At what biaxial strain in the (001) plane does Sc3InN (Pm-3m) reach a mean nearest-neighbour distance of 2.405 Å, to within 0.001 Å? Calculations with PBE in VASP 6.6.1 answer this. The set of possible runs is fixed: -1, -0.5, 0, +0.5 and +1 %.

We start at 0 %, which gives 2.422 Å.

The current value is too high. It is known that stretching a crystal usually moves its atoms apart, so -1 % is the sensible next step. The run at -1 % gives 2.405 Å.

That is close enough to the target of 2.405 Å, and the search stops after two runs.